For ScAlBi2O6 (P4/mmm), the aim is a minimum direct gap of 1.55 eV within 0.01 eV. The pressure is varied, and each setting is calculated with r2SCAN in VASP. We were able to run the calculations at 0, 4, 8 and 16 GPa, and at no other settings.

A first calculation at 0 GPa gives a value of 1.46 eV. The starting setting was at one end of the range, and the value it produced is too low. This leaves only settings on one side to try. We therefore continue with 8 GPa, which yields 1.54 eV. The search is therefore complete after two runs.